### Mean nearest-neighbour distance of GaInSe2 (Cm) against number of layers, aiming for a target value

For GaInSe2 (Cm), at which number of layers does the mean nearest-neighbour distance come to 2.5746 Å within 0.0005 Å? This is settled by rVV10 calculations in VASP. For reference, the available settings are 1, 2, 3 and 4 layers, and no others.

At 2 layers the calculation returns 2.5712 Å. As the value is too low and a single run gives no direction, the next run is at 1 layer. It comes out at 2.5653 Å.

The last step went the wrong way, so the next run is at 4 layers, on the other side. It gives 2.5744 Å. That is within the tolerance of the target, so the search stops here after three runs.